The target is a minimum direct gap of 1.70 eV for Mg2TeS (P3m1), to within 0.02 eV. Runs with PBE in ABINIT 10.8.3 at different values of the biaxial strain in the (0001) plane are used to locate it. These calculations start from structures that had previously been relaxed with PBEsol. The calculations are restricted to the following settings: -2, -1, 0, +1 and +2 %.

The first run, at 0 %, gives 1.64 eV. The value is below the target. Since one run alone does not indicate the direction, we try −2 %, which gives 1.47 eV.

Based on a linear estimate through the last two runs, the target should lie at about +0.7 %. At +1 %, the nearest available setting, the result is 1.71 eV. The search is therefore complete after three runs.

For reference, every run from the preceding steps is collected here in chronological order.

<table>
<tr><th>strain (%)</th><th>minimum direct gap (eV)</th></tr>
<tr><td>0</td><td>1.64</td></tr>
<tr><td>−2</td><td>1.47</td></tr>
<tr><td>1</td><td>1.71</td></tr>
</table>